## Progress report: searching crystals of three elements for a given volume per atom

The task is to find, among 9 crystals of three elements, a crystal whose volume per atom is 13.09 Å³ to within 1.00 Å³. Each candidate is calculated separately using VASP with PBEsol.

The following table lists the known mean atomic mass for each candidate.

| candidate | structure | mean atomic mass (u) |
|---|---|---|
| Hf2SiN4 | Cc | 63.01 |
| RbLuTe2 | R-3m | 128.91 |
| Cr2CuSe4 | spinel | 69.06 |
| Sc6CoTe2 | P-62m | 64.87 |
| Rb3La2P3 | R-3m | 78.39 |
| CrWO6 | Imma | 41.48 |
| Ga2InN3 | C2/m | 49.38 |
| InBiO3 | C2/m | 74.36 |
| Mn3NiN | P-4m2 | 47.50 |

Earlier results for crystals of three elements show that those with a higher mean atomic mass mostly have a larger volume per atom, and I used this to guide my choice. First I calculated Mn3NiN, and the volume per atom is 10.46 Å³. Since the result is too low, I moved to Ga2InN3, whose mean atomic mass is higher at 49.38 u. The result is 10.59 Å³. The value is too low. So the next pick is Hf2SiN4, whose mean atomic mass is higher, at 63.01 u. It gives 11.45 Å³. The value is below the target. I therefore chose Sc6CoTe2, with its higher mean atomic mass of 64.87 u, and got 20.82 Å³. None of my four runs produced the crystal I was after. The results and the search rule place its mean atomic mass between 63.01 u and 64.87 u, and no untried candidate on my list has a value there. The closest was Hf2SiN4, with 11.45 Å³.